**A crystal with the chosen volume per atom among crystals that contain sulfur**

Goal: a volume per atom of 25.51 Å³, within 0.40 Å³, among 12 crystals that contain sulfur. The volume per atom comes from PET-MAD-S 1.6 calculations in UPET 0.3.1, one candidate at a time. For all candidates the mean atomic mass is known in advance:

| candidate | structure | mean atomic mass (u) |
|---|---|---|
| Cu6TeSeS4 | P3m1 | 60 |
| PtSnS4 | Imma | 74 |
| Zn4HgSe2S3 | Cm | 72 |
| Pb4TeSeS2 | P2/m | 137 |
| Sn4Se3S5 | Cm | 73 |
| Zn5SeS4 | Imm2 | 53 |
| Cd3SeS2 | P2/m | 80 |
| TiCu4GeSe3S3 | Cm | 59 |
| MgCdTeS | Cm | 74 |
| Zn3HgTe2S2 | P3m1 | 90 |
| Mg3CdTe3S | Pmm2 | 75 |
| Cd2PbSe2S | P-3m1 | 104 |

Earlier results for crystals that contain sulfur show that those with a higher mean atomic mass mostly have a larger volume per atom. This guides the choice of the next candidate.

Cd3SeS2 is calculated first and gives 21.10 Å³.

The result is below the target. I turn to a crystal with a higher mean atomic mass, Zn3HgTe2S2 (90 u), which gives 25.60 Å³.

With this, the crystal that meets the target of 25.51 Å³ is found, and the search ends.